## Tuning the volume per atom of Mn3FeNi4 (P4/mmm) through the biaxial strain in the (001) plane

Using UPET and PET-OMat-S, we look for the biaxial strain in the (001) plane at which the calculated volume per atom of Mn3FeNi4 (P4/mmm) equals 12.09 Å³, allowing a deviation of 0.01 Å³. Only -2, -1, 0, +1 and +2 % are available as settings for the runs, and any answer must be chosen from among them.

As a starting point we take +1 %, and the result is 12.06 Å³.

Since the value is too low and stretching a crystal usually gives it more volume, there is no need to test settings on the other side. The next run, at +2 %, produces 12.09 Å³. This result is within the tolerance, which completes the search.